At what biaxial strain in the (0001) plane does the in-plane stress of BiFeO3 (R3c) come to -2.847 GPa, within 0.300 GPa? This is settled by calculations with PBEsol in VASP 6.6.1. Runs could be performed at -1, -0.5, +0.5 and +1 % and at no other settings.

The search starts at -0.5 %, which gives -1.362 GPa.

The value so far is too high. Since more stretching needs more tensile stress, the next setting is -1 %, which gives -2.725 GPa. The result meets the target of -2.847 GPa within the tolerance, so the search stops here.